Selection of a crystal by longitudinal speed of sound from crystals of three elements

We sought, among 10 crystals of three elements, a crystal with a longitudinal speed of sound of 6.5 km/s to within 0.1 km/s. Candidates were calculated one after another with PET-MAD-S 1.6 using UPET. Values of the volume per atom from earlier calculations are collected for all candidates in the following table.

| candidate | structure | volume per atom (Å³) |
|---|---|---|
| La2Pd2Bi | P4/mbm | 25.552 |
| Ga2InN3 | Immm | 10.490 |
| ZnPtSe2 | C2/m | 20.583 |
| Zr2HfN3 | I4/mmm | 11.990 |
| CdSnN2 | R3m | 15.773 |
| ZnCd2S3 | I-4m2 | 23.283 |
| YTaC2 | R-3m | 13.292 |
| Ge2Pb5C3 | P3m1 | 23.869 |
| Ga3AlAs4 | P-4m2 | 22.853 |
| WSiGe | Cmcm | 14.200 |

For crystals of three elements, earlier results indicate that the longitudinal speed of sound is mostly lower where the volume per atom is larger. The search made use of this relation. We began with CdSnN2, for which the longitudinal speed of sound is 5.0 km/s. The value lies below the target. The next candidate, Ga2InN3, has a smaller volume per atom of 10.490 Å³ and gives 7.0 km/s. Linear estimation from the two most recent results points to a volume per atom of about 11.811 Å³. Among the remaining crystals, Zr2HfN3, with 11.990 Å³, is closest and gave 6.5 km/s. This crystal thus satisfies the target of 6.5 km/s within the tolerance and is the one sought.